Crystals of space group Cm: selection by volume per atom

This entry seeks a crystal with a volume per atom of 26.83 Å³, within 0.70 Å³, among 14 crystals of space group Cm. Each candidate is calculated in turn with PBE, using the unnamed code.

For all candidates the mean atomic mass is available in advance:

```
candidate      mean atomic mass (u)
TiV3O8                           27
Al3Ga3As4P2                      54
InCd2AgSe4                       95
Si8SnC3                          32
AlGa2In3As6                      80
Al2Ga3In3N8                      45
Sc3GaB2N6                        26
ScBSb2                           75
Al3Ga3Sb2As4                     69
Mg4ZnCd2O7                       36
Ga6SbAs3N2                       66
SiGePb                          103
Ge3C                             57
MgZn5Al3GaO12                    32
```

Among crystals of space group Cm, a higher mean atomic mass has mostly gone with a larger volume per atom in earlier results, and the choice is guided by this.

The first candidate is Al3Ga3As4P2, with a volume per atom of 22.64 Å³. The value lies below the target, so Ga6SbAs3N2, whose mean atomic mass of 66 u is higher, is calculated next, giving 20.00 Å³. The result for Ga6SbAs3N2 moved away from the target, against the rule of thumb, so the mean atomic mass evidently does not decide the matter alone. With the result below the target, InCd2AgSe4 follows, having a mean atomic mass of 95 u, which is higher. Its result is 29.43 Å³. Linear estimation from the last two results points to a mean atomic mass near 87 u. AlGa2In3As6, whose mean atomic mass is 80 u, is the closest left, and it gives 26.50 Å³. This crystal meets the target within the tolerance and is the one sought, found after four runs.